A density of 4.69 g/cm³, to within 0.20 g/cm³, is wanted from among 11 crystals that contain silicon. The density is worked out in VASP 6.6.1 with PBE, one crystal at a time. The mean atomic mass of each candidate is already known and is listed below.

| candidate | structure | mean atomic mass (u) |
|---|---|---|
| Si3Bi2Te2 | R-3m | 108.2 |
| AlSi2N | P3m1 | 24.3 |
| TiSi6 | P6/mmm | 30.9 |
| SiO2 | R-3m | 20.0 |
| SiC7 | Cm | 14.0 |
| Si3Br | Cu3Au type | 41.0 |
| Si15C7 | P1 | 23.0 |
| BeSi | P4/mmm | 18.5 |
| Hf2SiO4 | spinel | 64.2 |
| CdSi2 | rutile | 56.2 |
| Si6B | Fm-3m | 25.6 |

Earlier results for crystals that contain silicon show that those with a higher mean atomic mass mostly have a higher density. This guides the choice here, though the rule is drawn from crystals that contain silicon only. For BeSi, the first candidate, the density is 2.76 g/cm³. Since the value is too low, Si3Br is chosen for its higher mean atomic mass of 41.0 u. Its result is 3.62 g/cm³. On a linear estimate the target needs a mean atomic mass of about 69.0 u. Among the remaining candidates, Hf2SiO4 is closest at 64.2 u. Its result is 9.26 g/cm³. A straight line through the two latest results meets the target at a mean atomic mass of about 45.4 u. CdSi2 (56.2 u) is the nearest still untried, and it gives 3.82 g/cm³. The search has come to an end with no match for 4.69 g/cm³. Judging by the results and the rule behind the search, the mean atomic mass ought to be between 56.2 u and 64.2 u. None of the untried candidates sits in that band. Of those tried, CdSi2 was nearest, with 3.82 g/cm³.